At what strain along [010] under uniaxial stress does the mean nearest-neighbour distance of ZrTiO4 (Pmmm) reach 2.023 Å, within 0.001 Å? We answer this with SevenNet-l3i5 calculations in SevenNet. Runs are limited to -2.4, -1.2, 0, +1.2 and +2.4 %, and no intermediate settings are available.

The initial calculation at 0 % yields 2.027 Å.

Physically, stretching a crystal usually moves its atoms apart. As the value so far is too high, the next run was made with -2.4 %, which yields 2.016 Å.

The last two results define a straight line that meets the target at about -0.9 %. At -1.2 %, the nearest setting available, the value is 2.021 Å.

None of the available settings gives a result within the tolerance of the target value. The target, 2.023 Å, lies between the results for -1.2 % and 0 %, which are adjacent settings. The closest result is 2.021 Å, for -1.2 %, and a straight line between the two results meets the target at about -0.8 %.